The biaxial strain in the (0001) plane at which Zr2HfN3 (P-3m1) reaches the density I was after

For Zr2HfN3 (P-3m1), I searched for the biaxial strain in the (0001) plane that sets its density to 9.084 g/cm³, within 0.020 g/cm³, using PBE in VASP. Only the following settings could be computed: -1, 0, +1 and +2 %.

I started at 0 % and got 9.304 g/cm³.

So far the value was too high. It is well established that stretching a crystal usually lowers its density, so the next setting to try was +1 %, and it gave 9.201 g/cm³.

Fitting a straight line to the last two runs points to about +2.1 %. The nearest setting, +2 %, gives 9.096 g/cm³.

This is within the tolerance, so the search is over.